**Notes on biaxial strain in the (001) plane and the target mean nearest-neighbour distance of ZrO2 (rutile)**

Goal for ZrO2 (rutile): find the biaxial strain in the (001) plane that gives a mean nearest-neighbour distance of 2.1159 Å, to within 0.0010 Å. Runs are done in MACE 0.3.16 at the MACE-MPA-0+D3(BJ) level. Calculations are limited to -1, -0.5, 0, +0.5 and +1 %.

Starting at +1 %, the calculation gives 2.1265 Å. Stretching a crystal usually moves its atoms apart. With the value too high, that points to +0.5 % as the next setting. Result: 2.1255 Å.

Continuing past the last setting, 0 % is tried and yields 2.1164 Å. Target reached, and the search ends after three runs.

Each run from the steps above appears here in sequence.

| strain (%) | mean nearest-neighbour distance (Å) |
|---|---|
| 1 | 2.1265 |
| 0.5 | 2.1255 |
| 0 | 2.1164 |